From a pool of 8 crystals that contain scandium, one candidate at a time is calculated with PBEsol in VASP 6.6.1, with the goal of finding a band gap of 2.8 eV to within 0.1 eV.

The table below gives the mean nearest-neighbour distance of each candidate, taken from previous calculations.

```
candidate,structure,mean nearest-neighbour distance (Å)
ScSbO4,Cmmm,2.003
Sc2Al3BN6,Cm,1.810
Sc3C2Br,P-3m1,2.363
ScNiAs,half-Heusler,2.494
ScTaO4,Pnc2,1.954
Ca2ScMnBi4,P-4m2,3.078
ScZrGa2,Pmmm,2.904
Sc3Al2GaN6,Pmm2,2.098
```

The choice of candidates is guided by the observation, from earlier results for crystals that contain scandium, that a larger mean nearest-neighbour distance tends to coincide with a smaller band gap. For the first candidate, Ca2ScMnBi4, the calculated band gap is 0.0 eV. With the value too low, a smaller mean nearest-neighbour distance is sought, and ScSbO4 (2.003 Å) is selected. It returns 1.5 eV. As this falls short of the target, a crystal with a smaller mean nearest-neighbour distance is chosen next: Sc2Al3BN6, with 1.810 Å, which gives 2.8 eV. Agreement with 2.8 eV is achieved within the tolerance, identifying this crystal as the one sought.